### Screening crystals of space group R3m that contain phosphorus for a chosen minimum optical phonon frequency

The search covers 10 crystals of space group R3m that contain phosphorus, with a minimum optical phonon frequency of 44 cm⁻¹, within 2 cm⁻¹, as the aim. One candidate at a time is calculated with PET-OMat-S in UPET.

For each candidate the bulk modulus is known from earlier calculations and appears in the following table.

```
candidate	bulk modulus (GPa)
Al4PN3	140
Al3In2Sb4P	46
GaInBiP	44
AlIn4Sb2P3	49
In5AsP4	56
Ga5AsP4	72
Ga7As3P4	67
Al5SbAs3P	64
Ti2AlPt2P	138
Al5AsP4	79
```

Among crystals of space group R3m that contain phosphorus, a higher bulk modulus has mostly come with a higher minimum optical phonon frequency in earlier results, which guides the selection.

1. The calculation for Ti2AlPt2P, taken first, yields 76 cm⁻¹.
2. Since the result lies above the target, the next candidate should have a lower bulk modulus. The choice is Ga5AsP4 (72 GPa), giving 51 cm⁻¹.
3. A linear estimate from the last two results places the target near a bulk modulus of 54 GPa. The closest remaining candidate is In5AsP4 (56 GPa), which gives 35 cm⁻¹.
4. Drawn through the last two results, a straight line meets the target at a bulk modulus of about 65 GPa. Nearest among those left is Al5SbAs3P, at 64 GPa. It yields 44 cm⁻¹.

The crystal sought is thus found, its value meeting the target of 44 cm⁻¹ within the tolerance.